The question addressed here is at which share of O replaced by Se the distance to the site's neighbours of Ta2O5 (Cmmm) comes to 2.5456 Å within 0.0100 Å. Calculations with HSE06 in the unnamed plane-wave code provide the answer. Runs can be carried out at 0, 2, 3.33 and 5 %, and at no other setting.

The first run, at 0 %, gives 1.8968 Å. The value from the first run, made at the end of the available range, is too low. The search accordingly moves to the settings that remain on one side, beginning with 2 %, which gives 2.5404 Å. This value lies within the tolerance of the target, so the search stops here.